The target is a lattice parameter c of 6.245 Å for Al2GaInSb4 (Pmm2), within 0.008 Å. We calculate with PBE in CP2K to locate the pressure that gives it. Runs are available at 0, 1, 2, 3 and 4 GPa and at no other setting.

The first run, at 0 GPa, gives 6.327 Å. It is known that pressure usually shortens the lattice parameters. As the present result is too high, the search continues with 2 GPa and finds 6.240 Å. This falls inside the tolerance, and no further run is needed.